We determine the biaxial strain in the (001) plane at which the volume per atom of SiGe6Sn (Cm) reaches 25.31 Å³ within 0.07 Å³, using GFN1-xTB calculations in tblite. The accessible settings are limited to -3, -1.5, 0, +1.5 and +3 %.

We start at 0 % and obtain 24.92 Å³. At this stage the result is too low. It is known that stretching a crystal usually gives it more volume. The search therefore moves to +1.5 %, which yields 25.29 Å³. Agreement with the target of 25.31 Å³ is within the tolerance, which concludes the search after two runs.